### Finding the strain along [001] under uniaxial stress at which SiGe (Pmma) reaches a target maximum zone-centre phonon frequency without LO shift

We look for the strain along [001] under uniaxial stress that brings the maximum zone-centre phonon frequency without LO shift of SiGe (Pmma) to 454 cm⁻¹ (tolerance 1 cm⁻¹), calculating with PBE in VASP. Only a fixed set of settings can be run here: 0, +1.2, +2.4 and +3.6 %.

A first run at 0 % comes out at 467 cm⁻¹. We started at the end of the range, and the result came out too high. That leaves settings on one side only. Next is +1.2 %, which gives 463 cm⁻¹.

A linear estimate from the last two points puts the target near +3.9 %. We run the closest available setting, +3.6 %, and get 454 cm⁻¹. This meets the target, and we stop.